# Searching crystals that contain gallium for a specified estimated Vickers hardness

The aim is to identify, among 11 crystals that contain gallium, a crystal whose estimated Vickers hardness is 5.08 GPa within 0.20 GPa. Candidates are calculated sequentially with LDA, using CP2K. The formation energy of each candidate is known from earlier calculations and is listed below.

```
candidate	structure	formation energy (eV/atom)
Al2GaSb2As	Imm2	-0.2409
Ga3InAsN3	Cm	-0.2746
GaP	wurtzite	-0.4195
GaSb	wurtzite	-0.1399
AlGa4Sb5	Imm2	-0.1588
Ga3As2P	Imm2	-0.3579
GaN	wurtzite	-0.8083
GaIn2Sb3	P3m1	-0.1069
GaIn2AsP2	I-4m2	-0.2502
Al2GaInSb4	P-4m2	-0.1529
GaAs	wurtzite	-0.3199
```

The selection relies on a trend seen in earlier results for crystals that contain gallium: a higher formation energy mostly accompanies a lower estimated Vickers hardness.

Al2GaInSb4 is calculated first. Its estimated Vickers hardness is 4.50 GPa. As the result lies below the target, AlGa4Sb5 is chosen next for its lower formation energy of -0.1588 eV/atom. It yields 5.15 GPa. This lies within the tolerance, which identifies this crystal as the one sought.